Adjusting the strain along [010] under uniaxial stress to reach a set volume per atom in InAlN2 (Pna2_1)

The aim was to find the strain along [010] under uniaxial stress for which InAlN2 (Pna2_1) has a volume per atom of 13.168 Å³, to a tolerance of 0.009 Å³. Calculations were carried out with PBE in VASP. Runs are available at -1, 0, +1 and +2 % and at no other settings.

The first run was performed at 0 % and gave 13.054 Å³. The next setting, +1 %, was selected on physical grounds: the value so far was too low, and stretching a crystal usually gives it more volume. This run gave 13.112 Å³. A straight line through the last two points reaches the target at about +2.0 %. The nearest available setting is +2 %, which gave 13.167 Å³. The result is within the tolerance, and no further runs were needed. In total the search took three runs.

The following table gathers every run mentioned in this section, arranged in the order in which each was made.

\begin{tabular}{lr}
\hline
strain (\%) & volume per atom (Å³) \\
\hline
0 & 13.054 \\
1 & 13.112 \\
2 & 13.167 \\
\hline
\end{tabular}